The aim is to find the isotropic strain that brings the volume per atom of TiAl (P4/mmm) to 13.94 Å³ within 0.20 Å³, using PBE calculations performed in the unnamed plane-wave code. The available runs are restricted to the settings -5.95, -4.8, 0, +1.02 and +2.84 %.

The search starts at 0 %, where the result is 16.24 Å³.

It is known that a stretched lattice has more volume per atom. With the present value too high, the appropriate next setting is −5.95 %, and it gives 13.51 Å³.

The last two results, joined by a straight line, reach the target at roughly −5.0 %. At −4.8 %, the nearest available setting, the result is 14.01 Å³.

The result agrees with the target of 13.94 Å³ within the tolerance, so no further run is needed.